## The density of crystals that contain arsenic: picking a crystal that meets a target

We are looking for a density of 5.910 g/cm³, within 0.300 g/cm³, among 10 crystals that contain arsenic. The density is calculated for one crystal at a time, with LDA in GPAW.

Each candidate's mean atomic mass is known in advance and listed here.

| candidate | structure | mean atomic mass (u) |
|---|---|---|
| Sc2AsPO8 | I-4m2 | 26.98 |
| WAs | I4_1md | 129.38 |
| RbMg4As2P | P4/mmm | 45.44 |
| Al3AsPN | P3m1 | 33.47 |
| TaNbWAsP2 | Cm | 99.09 |
| MgZn2AsP | P3m1 | 52.19 |
| Be2AsI | P3m1 | 54.96 |
| MgCd2AsP | P3m1 | 71.00 |
| GaIn5As6 | P-4m2 | 91.11 |
| Ga4AsP3 | Cm | 55.84 |

This trend holds for crystals that contain arsenic in earlier results: a higher mean atomic mass mostly comes with a higher density. It helps us decide which candidate to try.

As a first try we take MgZn2AsP. The calculated density is 5.022 g/cm³. Since the result is too low, Ga4AsP3 comes next. Its mean atomic mass of 55.84 u is higher. The calculation gives 4.500 g/cm³. This time the rule of thumb failed: Ga4AsP3 took us further from the target. The mean atomic mass alone does not decide the outcome. Being below the target, the result points to a higher mean atomic mass. For MgCd2AsP (mean atomic mass 71.00 u), the calculation gave 5.835 g/cm³. That matches the target of 5.910 g/cm³, so the search ends with this crystal.